Tuning the shear modulus of AlAs (zinc blende) by share of Al replaced by B

Using UPET and PET-OMAD-S, a series of runs was performed on AlAs (zinc blende) to locate the share of Al replaced by B at which its shear modulus equals 72.84 GPa within 4.00 GPa. Runs can be carried out at 0, 25, 50, 75 and 100 % and at no other settings.

The search begins at 50 %, where the result is 52.52 GPa. Being below the target, the first value does not by itself indicate how to proceed, so 75 % is tried next and gives 71.04 GPa. This value meets the target within the tolerance, and the search is therefore complete.